## A target minimum direct gap among crystals of space group R-3m

We look for a crystal among 10 crystals of space group R-3m whose minimum direct gap is 7.210 eV, to within 0.300 eV. Candidates are calculated one by one with G0W0@PBE in VASP. All crystal structures were first relaxed with PBE, and the calculations were then done on those structures.

The following table lists the known mean atomic mass of each candidate.

<table>
<tr><th>candidate</th><th>mean atomic mass (u)</th></tr>
<tr><td>CaCN2</td><td>20.0</td></tr>
<tr><td>CsNaF2</td><td>48.5</td></tr>
<tr><td>InAgO2</td><td>63.7</td></tr>
<tr><td>SrCN2</td><td>31.9</td></tr>
<tr><td>NaAlO2</td><td>20.5</td></tr>
<tr><td>MgCN2</td><td>16.1</td></tr>
<tr><td>NaYF4</td><td>31.3</td></tr>
<tr><td>AgHF2</td><td>36.7</td></tr>
<tr><td>LiHF2</td><td>11.5</td></tr>
<tr><td>LiBiO2</td><td>62.0</td></tr>
</table>

Among crystals of space group R-3m, a higher mean atomic mass has mostly gone with a smaller minimum direct gap in earlier results. We use this to pick the next candidate. Starting with InAgO2, we obtain 1.968 eV. Since the value falls short of the target, SrCN2 was taken next because of its lower mean atomic mass of 31.9 u. The result is 5.932 eV. The last two results, joined by a straight line, suggest a mean atomic mass of about 21.6 u. Among those left, NaAlO2 (20.5 u) is closest. The result is 7.348 eV. That matches the target of 7.210 eV, so this crystal is the one sought.